**Screening crystals that contain sulfur for a wanted band gap**

The question here is which of 12 crystals that contain sulfur has a band gap of 1.29 eV, within 0.05 eV. We calculate the band gap for one candidate at a time with B3LYP in PySCF 2.15.1. All geometries were relaxed with PBE+D3(BJ) beforehand.

For each candidate the mean atomic mass is already available:

```
candidate  structure  mean atomic mass (u)
WMoSe2S2        P3m1                    84
Mo2TeSe2S       P3m1                    85
SiS2        P4_2/nmc                    31
InS             C2/m                    73
MoSeS          P-6m2                    69
Mo2TeS3         P3m1                    69
AlInS3            Cm                    48
PbS2        P4_2/nmc                    90
SnS2       CdI2 type                    61
InS         P6_3/mmc                    73
WMoS4          P-6m2                    68
HfSeS           P2/m                    97
```

The choice is guided by a trend seen in earlier results for crystals that contain sulfur: the ones with a higher mean atomic mass mostly have a smaller band gap.

Starting with WMoS4, we get 1.82 eV.

That is too high. The next candidate, WMoSe2S2, has a higher mean atomic mass (84 u) and gives 1.61 eV.

That is too high, so we pick a crystal with a higher mean atomic mass next: PbS2, whose mean atomic mass is 90 u. It gives 0.00 eV.

A linear estimate based on the last two results lands at a mean atomic mass of about 85 u. The nearest remaining candidate, Mo2TeSe2S (85 u), gives 1.28 eV.

This crystal meets the target of 1.29 eV within the tolerance, and the search ends.